## Tuning the volume per atom of CuAgS (Cmcm) through the pressure

Using LDA in VASP, we search for the pressure at which the volume per atom of CuAgS (Cmcm) equals 13.249 Å³ to within 0.200 Å³. The calculations, however, can be carried out only at 0, 5, 10, 15 and 20 GPa, so any answer has to come from among these settings.

Starting at 0 GPa, we obtain 16.969 Å³. To correct a value that is too high, we use the fact that pressure lowers the volume per atom. It points to 5 GPa as the next setting, for which we find 15.465 Å³. Since the last step helped but did not reach the target, we go further, to 10 GPa, where the calculation gives 13.803 Å³. The last step went in the right direction but not far enough, so we move further on, to 15 GPa. It gives 13.280 Å³. This meets the target of 13.249 Å³ within the tolerance, which brings the search to an end.